We search 8 crystals that contain nitrogen for a formation energy of -1.1848 eV/atom, within 0.0400 eV/atom, running PBEsol in VASP on a single candidate at each step. From earlier calculations, the volume per atom of every candidate is already known:

| candidate | volume per atom (Å³) |
|---|---|
| SiN (Pnnm) | 12.556 |
| ZrTiNbN3 (Imm2) | 10.564 |
| HgSnAsN (R3m) | 21.299 |
| Ti5Al3N8 (C2/m) | 8.973 |
| Al2AsN (P-4m2) | 15.587 |
| Sc6AlInN8 (Cm) | 11.031 |
| V2WN3 (P-62c) | 8.958 |
| VPbNO2 (P4/mmm) | 11.408 |

The search draws on earlier results for crystals that contain nitrogen, which show that a larger volume per atom mostly comes with a higher formation energy.

The first candidate is Al2AsN, with a formation energy of -0.6115 eV/atom. The result lies above the target. We move to a smaller volume per atom and take SiN (12.556 Å³), which yields -0.9732 eV/atom. A straight line through the last two results puts the target at a volume per atom of about 10.783 Å³. Of the remaining candidates, ZrTiNbN3 comes nearest (10.564 Å³) and gives -1.6928 eV/atom. We next calculate VPbNO2, whose volume per atom of 11.408 Å³ lies nearest to the estimate of about 11.970 Å³ from a straight line through the last two results. It gives -1.2741 eV/atom. The search ends here without a match. The results so far and the search rule place the wanted crystal at volume per atom between 11.408 Å³ and 12.556 Å³, but none of the untried candidates falls in that range. The closest result is that of VPbNO2, at -1.2741 eV/atom.